This memo tracks a search through 12 films with (110) faces that contain oxygen for a minimum direct gap of 3.1 eV, within 0.2 eV. Each candidate is run separately with r2SCAN in the unnamed plane-wave code. We already have the mean nearest-neighbour distance of every candidate from earlier calculations. The table sums it up.

| candidate | crystal structure | film | mean nearest-neighbour distance (Å) |
|---|---|---|---|
| ZrO2(110) | P2_1/c | 3.6 Å | 1.98 |
| Ag2O3(110) | Fdd2 | 16.2 Å | 1.98 |
| ZnCdO2(110) | – | 9 Å, Cd at the surface | 2.16 |
| LuVO4(110) | I4_1/amd | 10.0 Å | 1.79 |
| MgZn4O5(110) | I4/mmm | 4.3 Å | 2.11 |
| In2Ge2O7(110) | C2/m | 5.2 Å | 1.82 |
| Ba2Sn3O8(110) | C2/m | 11.4 Å | 2.12 |
| Ba3ZnN2O(110) | P4/mmm | 8.6 Å | 2.27 |
| SnPbO3(110) | Cmcm | 12.4 Å | 2.10 |
| Th5Si5Se4O16(110) | – | 13 Å, Se at the surface | 1.85 |
| BeO(110) | P4_2/mnm | 8.2 Å | 1.57 |
| ThSiO4(110) | – | 13 Å, O at the surface | 1.75 |

Earlier results for films with (110) faces that contain oxygen show that a larger mean nearest-neighbour distance mostly goes with a smaller minimum direct gap. We use that to guide the choice. First up is Th5Si5Se4O16(110), with a minimum direct gap of 2.0 eV. The result is below target, so a smaller mean nearest-neighbour distance is called for. ThSiO4(110) has 1.75 Å and comes out at 4.8 eV. A linear estimate from the last two points lands at about 1.81 Å for mean nearest-neighbour distance. The closest remaining candidate is In2Ge2O7(110) (1.82 Å), which gives 2.5 eV. The straight line through the two most recent results hits the target at about 1.80 Å in mean nearest-neighbour distance. Nearest remaining is LuVO4(110), at 1.79 Å, giving 3.1 eV. So this is the one, and the search ends here.